Worked example: choosing from films that contain calcium by ionisation energy

We are given 11 films that contain calcium and wish to find one whose ionisation energy lies within 0.3 eV of 7.6 eV. The ionisation energy is computed for a single candidate at a time, with PBE0@PBE in GPAW. Before these calculations were made, each structure was relaxed using PBEsol.

The following table lists the band gap of the candidates, as found in earlier calculations.

| candidate | crystal structure | film | band gap (eV) |
|---|---|---|---|
| CaSO4(110) | F-43m | 6.0 Å | 7.638 |
| BaCaF4(11-20) | R-3m | 8.3 Å | 8.204 |
| CaZnF4(010) | Cmmm | 3.5 Å | 6.701 |
| CaF2(001) | Pnma | 3.5 Å | 10.296 |
| Ca4SiGe(101) | P4/mmm | 16.4 Å | 1.735 |
| Ca2OsH6(111) | Fm-3m | 16.5 Å | 4.527 |
| CaMg2Bi2(0001) | P-3m1 | 22.8 Å | 1.791 |
| CaPbTe2(11-20) | R-3m | 4.5 Å | 3.513 |
| SrCaO4(100) | I422 | 4.9 Å | 5.003 |
| Ca2ZrSnS6(010) | P2_1/c | 7.0 Å | 2.889 |
| CaLiAlF6(11-20) | P312 | 7.5 Å | 9.188 |

Earlier results for films that contain calcium show that those with a larger band gap mostly have a higher ionisation energy. We use this to guide the choice.

We begin with CaF2(001), and its ionisation energy is found to be 11.3 eV. The result is above the target. The next candidate should have a smaller band gap, and CaZnF4(010), at 6.701 eV, gives 8.9 eV. A linear estimate from the last two results points to a band gap of roughly 4.754 eV. Among those not yet tried, Ca2OsH6(111) lies nearest with 4.527 eV, and we obtain 5.1 eV. Drawing a straight line through the two most recent results, we expect the target near a band gap of 5.957 eV. The closest remaining candidate is SrCaO4(100), at 5.003 eV, which yields 5.8 eV. The search closes without a result. Both the rule used to choose candidates and the values computed so far point to a band gap in the interval from 5.003 eV to 6.701 eV, and no candidate left untested lies in it. Of the crystals examined, CaZnF4(010) came closest, at 8.9 eV.